Tuning the mean nearest-neighbour distance of NbVN2 (P3m1) by biaxial strain in the (0001) plane

Calculations with PBE, done in Quantum ESPRESSO, are used to find the biaxial strain in the (0001) plane at which the mean nearest-neighbour distance of NbVN2 (P3m1) comes to 2.1473 Å, within a tolerance of 0.0010 Å. For reference, the available settings are -1, -0.5, 0, +0.5 and +1 %, and no others.

At 0 %, the first calculation yields 2.1368 Å.

A value that is too low calls for a change of setting, and stretching a crystal usually moves its atoms apart. The next choice is +0.5 %, with a result of 2.1418 Å.

A linear estimate based on the two most recent runs points to about +1.05 %. Running at the nearest setting, +1 %, gives 2.1467 Å.

This meets the target: at +1 %, the value is 2.1467 Å, after three runs in all.